### Finding the biaxial strain in the (0001) plane at which ZnNiSn2 (P-3m1) reaches a target volume per atom

This workflow looks for the biaxial strain in the (0001) plane that brings the volume per atom of ZnNiSn2 (P-3m1) to 19.481 Å³, allowing a deviation of 0.040 Å³, and answers the question with PBE calculations in VASP. Runs are possible only at the following settings: -3, -2, -1 and 0 %.

The initial run is made at 0 % and returns 19.758 Å³. It is known that stretching a crystal usually gives it more volume. With the value so far too high, the workflow continues on the side this indicates and calculates −2 %, which yields 19.237 Å³. Drawing a straight line through the two most recent results puts the target near −1.1 %, so the next run uses the closest available setting, −1 %, and obtains 19.488 Å³. Since the result falls inside the tolerance, the search is complete after three runs.